For FeAg2SnS4 (Fmm2), the biaxial strain in the (001) plane is sought at which the mean nearest-neighbour distance equals 2.332 Å within a tolerance of 0.001 Å. The calculations use PBEsol in VASP. At settings other than -2, -1, 0, +1 and +2 %, no runs could be done.

The calculation at 0 % serves as a starting point and gives 2.336 Å.

The current result is too high, and stretching a crystal usually moves its atoms apart. This fixes the side on which the next setting is chosen. At -1 % the calculation gives 2.332 Å. This lies within the tolerance, and the search ends after two runs.